Which biaxial strain in the (10-10) plane brings the mean nearest-neighbour distance of ZnS (P6_3mc) to 2.309 Å, within 0.002 Å, can be answered with r2SCAN calculations in VASP, and that is what was done here. Only -2, -1, 0, +1 and +2 % are available as settings for the runs.

The first run, at 0 %, gives 2.333 Å.

Because stretching a crystal usually moves its atoms apart, a result that is too high points toward −2 %. Running that setting gives 2.308 Å.

That meets the target within the tolerance, so we can stop here.

Interpolated from the runs, exactly 2.309 Å corresponds to around −1.92 %.